The target is a uniaxial stress of −2.4 GPa ± 0.2 GPa for NiAg5Sn2 (Pmm2). The strain along [100] under uniaxial stress is varied, and each setting is evaluated with LDA in VASP 6.6.1. The runs are restricted to the settings -2, -1, +1 and +2 %.

At +2 %, the first calculation yielded 2.2 GPa. As the result is too high and more stretching needs more tensile stress, the search was moved accordingly. With −1 %, −1.2 GPa was obtained.

From a straight line through the last two points, the target is expected at approximately −2.1 %, so the nearest available setting, −2 %, was used next, giving −2.5 GPa. The required value of −2.4 GPa is reproduced within the tolerance. No further settings were tried.